### Which of the crystals that contain indium comes closest to a target effective electron mass

Here the task is to pick, out of 13 crystals that contain indium, one whose effective electron mass is 0.13 mₑ, within 0.02 mₑ. Each candidate is run separately with LDA in CP2K 2026.2. For the structures themselves, a prior relaxation with PBEsol was used.

Earlier calculations give the minimum direct gap of every candidate, listed below.

\begin{tabular}{lrr}
\hline
candidate & structure & minimum direct gap (eV) \\
\hline
YAlInN3 & Imm2 & 1.36 \\
ScIn2B3N6 & P31m & 1.87 \\
ScInN2 & P-3m1 & 1.01 \\
Sc4AlInN6 & C2/m & 1.57 \\
ScInN2 & R-3m & 2.59 \\
YSc2InN4 & R3m & 1.45 \\
InAlN2 & R3m & 0.93 \\
Sc4InN5 & Immm & 0.69 \\
Al2InB2N5 & R3m & 1.02 \\
YScIn2O6 & R3 & 2.85 \\
Zn2AlGa2InO8 & Pm & 1.42 \\
Ga4InAs2P3 & Cm & 0.60 \\
AlGaInAs3 & Imm2 & 0.32 \\
\hline
\end{tabular}

Earlier results for crystals that contain indium show that those with a larger minimum direct gap mostly have a larger effective electron mass, which helps guide the choice.

First up is Al2InB2N5, which gives 0.52 mₑ. To bring the value down, AlGaInAs3 is next, as its minimum direct gap is smaller (0.32 eV). The result is 0.03 mₑ. Drawing a straight line through the last two points, the target sits near a minimum direct gap of 0.46 eV. The closest remaining candidate is Ga4InAs2P3 at 0.60 eV, which gives 0.05 mₑ. The value falls short, so the choice falls on InAlN2, which has a larger minimum direct gap of 0.93 eV. It gives 0.14 mₑ. Close enough: this is the crystal that was wanted.